Search for the biaxial strain in the (001) plane that brings the volume per atom of La3YO6 (Pm) to 15.92 Å³, within 0.02 Å³, using CHGNet 0.3.0 calculations in the chgnet package. Possible settings for the runs: -3, -2, -1 and 0 % only.

Began at 0 % and got 16.05 Å³. The result is too high, and stretching a crystal usually gives it more volume. Moved to -1 % accordingly, which gives 15.92 Å³. That meets the target of 15.92 Å³ within tolerance. No further runs needed.